For AlSiCN (P3m1), I searched for the share of Al replaced by In that gives a volume per atom of 12.47 Å³ within 0.10 Å³, using calculations with PBEsol in Quantum ESPRESSO 7.5. I could only run the calculations at 0, 33.3, 66.7 and 100 %.

At 0 %, where I began, the value came out as 10.42 Å³.

The starting setting was already at the limit of the range, and the value was too low, so only one direction was left to search. The run with 33.3 % gave 11.06 Å³.

Since the change was in the right direction but too small, I continued to 66.7 % and got 11.76 Å³.

That step was in the right direction, though not large enough, so I kept going to 100 %. There I got 12.49 Å³.

That is close enough to the target of 12.47 Å³, and the search ended after four runs.

The runs I made, listed in the same order as I did them, are shown in this table.

```
share replaced (%)  volume per atom (Å³)
0                                  10.42
33.3                               11.06
66.7                               11.76
100                                12.49
```